This section seeks the share of Te replaced by Se at which Te (Pm-3m) attains a mean nearest-neighbour distance of 2.974 Å, to within 0.010 Å, using PET-OMAD-S as implemented in UPET. Calculations are available only at 0, 37.5, 50, 75 and 100 %, so the answer can be given only in terms of these settings.

The first setting tried is 100 %, which gives 2.784 Å. The opening run used a setting at the limit of the range, and its value turned out to be too low. This left only one side of the range open, so the search moved on to 75 %, where the value was 2.866 Å.

A linear estimate based on the last two runs puts the target near 42 %. Since the closest setting available is 37.5 %, the run is made there, with a result of 2.969 Å. Since this agrees with the target of 2.974 Å within the tolerance, no further runs are needed.